This entry records the search for the pressure at which the lattice parameter c of Ti2CS (P6_3/mmc) reaches 10.99 Å, within 0.01 Å. Each run is an LDA calculation performed in VASP. Calculations are available only at the following settings: 0, 2.5, 5 and 10 GPa.

Starting at 0 GPa, the value obtained is 11.07 Å. So far the result is too high. It is known that pressure usually shortens the lattice parameters. The search therefore moves to 2.5 GPa, which yields 11.03 Å. A linear estimate based on the last two results places the target near 5.0 GPa. The closest setting that can be used is 5 GPa, and it yields 10.99 Å. This value meets the target of 10.99 Å within the tolerance, which concludes the search.